**Searching crystals of the CdI2 type for a crystal with the wanted maximum zone-centre phonon frequency without LO shift**

I search 14 crystals of the CdI2 type for a maximum zone-centre phonon frequency without LO shift of 331 cm⁻¹, within 20 cm⁻¹. Each candidate gets its own PBE calculation in CP2K 2026.2.

Here is the mean nearest-neighbour distance for each candidate, as known from earlier calculations.

<table>
<tr><th>candidate</th><th>mean nearest-neighbour distance (Å)</th></tr>
<tr><td>Cr2C</td><td>1.956</td></tr>
<tr><td>Ti2O</td><td>2.147</td></tr>
<tr><td>IrTe2</td><td>2.701</td></tr>
<tr><td>PdTe2</td><td>2.757</td></tr>
<tr><td>Ta2C</td><td>2.188</td></tr>
<tr><td>Nb2C</td><td>2.197</td></tr>
<tr><td>V2C</td><td>2.023</td></tr>
<tr><td>BaSi2</td><td>2.739</td></tr>
<tr><td>LiAu2</td><td>2.712</td></tr>
<tr><td>W2Mo</td><td>2.744</td></tr>
<tr><td>Al2Co</td><td>2.456</td></tr>
<tr><td>NbMo2</td><td>2.772</td></tr>
<tr><td>Al2Cu</td><td>2.572</td></tr>
<tr><td>RhTe2</td><td>2.697</td></tr>
</table>

Earlier results for crystals of the CdI2 type show that those with a larger mean nearest-neighbour distance mostly have a lower maximum zone-centre phonon frequency without LO shift, and I use that to guide the choice. NbMo2 goes first, at 231 cm⁻¹. Since the result lies below the target, I pick Al2Cu, whose mean nearest-neighbour distance is smaller at 2.572 Å. It gives 338 cm⁻¹. This meets the target 331 cm⁻¹ within the tolerance, and the search ends with this crystal.